## Finding the biaxial strain in the (001) plane that gives Ni3Pd2PtSi3 (Pm) a chosen volume per atom

For Ni3Pd2PtSi3 (Pm), the volume per atom is to reach 13.27 Å³, within 0.02 Å³. The biaxial strain in the (001) plane needed for this is found with PBE calculations in VASP. Runs are available only at -2, -1, 0, +1 and +2 %.

The first setting is 0 %. It gives 13.19 Å³.

So far the value is too low. It is known that stretching a crystal usually gives it more volume. The search therefore moves to +1 %, which gives 13.28 Å³.

This is within the tolerance. The search ends here.

By interpolation between the runs, 13.27 Å³ itself would lie at about +0.89 %.